PW91 calculations in SIESTA are run on 12 crystals that contain manganese, one at a time, until one shows a Fermi velocity of 3.06 ×10⁵ m/s within 0.10 ×10⁵ m/s. The candidates and their known mean atomic masses:

```
candidate              mean atomic mass (u)
MnFe2 (Fmmm)                             56
Mn3Si (Cu3Au type)                       48
MnPt3 (Cu3Au type)                      160
MnZn (CsCl type)                         60
MnPd (R-3m)                              81
MnPd3 (Cu3Au type)                       94
MnNiPdPt (Pmmm)                         104
MnNi3 (Cu3Au type)                       58
MnFe3 (Pmm2)                             56
MnNiSb (half-Heusler)                    78
MnZn3 (Cu3Au type)                       63
Mn2PI (P-6m2)                            67
```

The choice follows a trend from earlier results for crystals that contain manganese: where the mean atomic mass is higher, the Fermi velocity is mostly higher as well.

1. MnZn is calculated first and gives 3.43 ×10⁵ m/s.
2. This is too high, so the next candidate has a lower mean atomic mass: MnFe2, at 56 u. It gives 3.02 ×10⁵ m/s.

This crystal is the one that was looked for, so the search ends after two runs.